To find the biaxial strain in the (001) plane that gives Fe7Ni (C2/m) a density of 8.83 g/cm³ within 0.03 g/cm³, I ran a series of LDA calculations with VASP. I could run the calculations only at the following settings: -2, -1, 0, +1 and +2 %.

I began at 0 %, which gave 8.98 g/cm³.

It is known that stretching a crystal usually lowers its density. Because the current value was too high, this pointed to +1 % as the next setting, and the run there gave 8.85 g/cm³.

This falls within the tolerance, and the search was complete.